# A search over the share of S replaced by Te for a chosen lattice parameter a of AlAgS2 (P3m1)

We determine, through calculations with PBEsol in the unnamed code, the share of S replaced by Te at which the lattice parameter a of AlAgS2 (P3m1) equals 3.532 Å within 0.004 Å. Because the runs could be performed only at 0, 2.78, 5.56 and 12.5 %, the search for the wanted value is restricted to these settings.

A first calculation at 0 % gives 3.496 Å. With the first run at a limit of the range and its value too low, the search could move in one direction only. It turned next to 5.56 %, and the result was 3.531 Å. This meets the target of 3.532 Å within the tolerance, and the search stops.